We seek the biaxial strain in the (001) plane at which Sr2TaAlO6 (P4/mmm) has a strain normal to the plane of -1.322 %, to within 0.100 %, and determine it with PET-MAD-S 1.6 calculations in UPET 0.3.1. Calculations are available only at the following settings: -2, -1, +1 and +2 %.

The search starts at -2 %, where the calculation gives 1.539 %. It helps here to recall that a crystal that is stretched in a plane usually gets thinner across it. The value obtained so far is too high, so the next run uses -1 %, on the side this indicates, and yields 0.738 %. A linear estimate from the last two runs places the target near +1.6 %. We take the nearest available setting, +2 %, and obtain -1.316 %. The target of -1.322 % is thus met within the tolerance, and the search ends.

The following table summarizes the runs just described, listed in the order in which they were made.

| strain (%) | normal strain (%) |
|---|---|
| -2 | 1.539 |
| -1 | 0.738 |
| 2 | -1.316 |